This search looks for the pressure giving ZnSn2Pb3S6 (P4mm) a band gap of 0.514 eV, with a tolerance of 0.009 eV. Each run is an HSEsol calculation in VASP 6.6.1. Before these calculations, all structures were relaxed with r2SCAN. For reference, the available settings are 0, 0.5, 1 and 1.5 GPa, and no others.

We begin at 0 GPa, which gives 0.584 eV. As the opening run used the end-most setting and the result was too high, the search can only go one way from here. 1 GPa gave 0.487 eV.

On a straight line through the last two results, the target would lie at about 0.72 GPa. The nearest setting to hand is 0.5 GPa. It gives 0.534 eV. Neither 0.5 GPa nor 1 GPa is close enough, although 0.514 eV lies between their results and no setting exists in between. The nearer of the two is 0.5 GPa, at 0.534 eV. A linear estimate gives roughly 0.71 GPa for the target.

Summary of the runs, in chronological order:

```json
[
  {"pressure (GPa)": 0, "band gap (eV)": 0.584},
  {"pressure (GPa)": 1, "band gap (eV)": 0.487},
  {"pressure (GPa)": 0.5, "band gap (eV)": 0.534}
]
```